## Looking through crystals that contain phosphorus for a given density

Our task is to find, among 12 crystals that contain phosphorus, a crystal with a density of 4.115 g/cm³, within 0.090 g/cm³. Each candidate gets its own GFN1-xTB calculation in tblite. We start with what we have, the mean atomic mass of every candidate:

```json
[
  {"candidate": "AlIn2P3 (P-3m1)", "mean atomic mass (u)": 58},
  {"candidate": "B6P5N (P-62m)", "mean atomic mass (u)": 19},
  {"candidate": "Al2Ga2As3P (Amm2)", "mean atomic mass (u)": 56},
  {"candidate": "B2PN (Ima2)", "mean atomic mass (u)": 17},
  {"candidate": "Ga3InAs2P2 (Fmm2)", "mean atomic mass (u)": 67},
  {"candidate": "B4SbAs2P (R3m)", "mean atomic mass (u)": 43},
  {"candidate": "Al3In2As4P (Imm2)", "mean atomic mass (u)": 64},
  {"candidate": "AlInP2 (R3m)", "mean atomic mass (u)": 51},
  {"candidate": "In6SbP5 (P3m1)", "mean atomic mass (u)": 80},
  {"candidate": "AlGa2In3P6 (C2)", "mean atomic mass (u)": 58},
  {"candidate": "Al4SbAsP2 (P-42m)", "mean atomic mass (u)": 46},
  {"candidate": "Al5InP6 (P31m)", "mean atomic mass (u)": 36}
]
```

Here the mean atomic mass helps us. For crystals that contain phosphorus, earlier results show that a higher mean atomic mass mostly means a higher density, so we pick candidates accordingly.

Our first calculation, for In6SbP5, gives a density of 4.826 g/cm³.

That lands too high. We choose Ga3InAs2P2, which has a lower mean atomic mass of 67 u, and get 4.715 g/cm³.

The result is above the target, so we go for a lower mean atomic mass. With Al2Ga2As3P, at 56 u, we get 4.150 g/cm³.

So this is the crystal we are looking for, and we stop after three runs.